Starting from 13 films with (010) faces, candidates were calculated one by one with PBEsol in VASP 6.6.1 to find one with a surface energy of 0.514 J/m², within 0.070 J/m².

For each candidate, the mean nearest-neighbour distance from earlier calculations is given here.

| candidate | crystal structure | film | mean nearest-neighbour distance (Å) |
|---|---|---|---|
| Na2SO4(010) | Fddd | 9.8 Å | 1.7240 |
| CuAuSn8(010) | C222 | 5.8 Å | 2.7209 |
| GeSn2N4(010) | P2_1/m | 8.3 Å | 1.9004 |
| AlInP2(010) | Pmc2_1 | 6.9 Å | 2.4133 |
| Ir3RuO8(010) | Cmmm | 9.5 Å | 1.9434 |
| ZnBi(010) | Pbca | 7.9 Å | 2.7036 |
| Ga3As2P(010) | Imm2 | 5.9 Å | 2.3924 |
| LuTaO4(010) | P2/c | 5.4 Å | 1.9366 |
| GaIn2(010) | Fmmm | 4.8 Å | 3.0075 |
| PbCl2(010) | Pnma | 4.5 Å | 2.7736 |
| Al4RuMo(010) | Cmmm | 8.5 Å | 2.5510 |
| ScInN2(010) | C2/m | 8.1 Å | 2.1740 |
| Ni2SiGe(010) | P2_1/m | 8.4 Å | 2.2641 |

Earlier results for films with (010) faces showed that those with a larger mean nearest-neighbour distance mostly had a lower surface energy. This guided the choice of candidates.

LuTaO4(010) was taken as the first candidate. Its surface energy was 0.669 J/m². Being too high, this pointed to a crystal with a larger mean nearest-neighbour distance. The choice was ScInN2(010), with 2.1740 Å, and it gave 2.276 J/m². Contrary to the rule of thumb, ScInN2(010) took the value further from the target. The mean nearest-neighbour distance alone did not decide the outcome, and the search went on. Since the value was too high, GaIn2(010) was calculated next, as its mean nearest-neighbour distance of 3.0075 Å was larger. The result was 0.528 J/m². This crystal met the target of 0.514 J/m² and was therefore the one sought.